At what pressure does the lattice parameter c of CdSe (wurtzite) reach 7.018 Å, within 0.020 Å? To be settled by PET-OMat-S calculations in UPET. Only 0, 2, 4, 6 and 8 GPa can be run, and nothing else is available.

Began at 4 GPa and got 6.988 Å. As the value is too low and pressure usually shortens the lattice parameters, the search moves to 0 GPa. This gives 7.158 Å.

With the target between the values at 0 GPa and 4 GPa, the next run is at 2 GPa. That gives 7.066 Å. Result: no setting found. 2 GPa and 4 GPa bracket the target of 7.018 Å but both miss it by more than the tolerance, and no setting lies between them. Best is 4 GPa (6.988 Å). Linear estimate for the target: about 3.2 GPa.